Here the question is which of 12 crystals that contain lithium reaches a Young's modulus of 35 GPa, within 3 GPa. We answer it by calculating one candidate after another with PBE in Quantum ESPRESSO.

The following table reports the volume per atom of each candidate as known from earlier calculations.

```
candidate   structure  volume per atom (Å³)
LiScF4           R-3m                  11.5
LiYF4            R-3m                  13.2
Li3As           Fm-3m                  14.4
LiF         rock salt                   8.4
Li4AgCl5       I4/mmm                  18.7
RbLiH2         P4/mmm                  19.9
NaLiLa2Se4     P4/mmm                  27.5
Li4H3Cl         Pm-3m                  11.5
LiNi3C          Pm-3m                  10.6
LiIn2Ir       Heusler                  17.4
LiInS          P4/mmm                  22.3
Li7Ag2N3         R-3m                  11.8
```

Earlier results for crystals that contain lithium show that those with a larger volume per atom mostly have a lower Young's modulus, and this guides the choice of the next candidate. The first candidate is Li7Ag2N3, and its Young's modulus is 93 GPa. That is too high, so the next candidate has a larger volume per atom: RbLiH2, at 19.9 Å³. It gives 29 GPa. From the last two results, a linear estimate places the target at a volume per atom of about 19.1 Å³. We choose Li4AgCl5, whose volume per atom of 18.7 Å³ is nearest, and obtain 36 GPa. With this result, the search has found the crystal it looks for.